Share of Bi replaced by As as a control on the mean nearest-neighbour distance of BaMg2Bi2 (P-3m1)

The aim here is to find the share of Bi replaced by As at which BaMg2Bi2 (P-3m1) attains a mean nearest-neighbour distance of 3.076 Å, to within 0.010 Å. The mean nearest-neighbour distance is computed with PET-OMAD-S in UPET. Calculations are available only at the following settings: 0, 25, 50, 75 and 100 %.

We begin at 50 %, where the calculation yields 2.891 Å. As the result is too low and the direction of change is not yet known, a second calculation at 25 % follows, giving 2.948 Å. The value approached the target but did not reach it. Moving on to 0 %, the result is 3.070 Å. With the result now inside the tolerance, the search ends. It required three runs in all.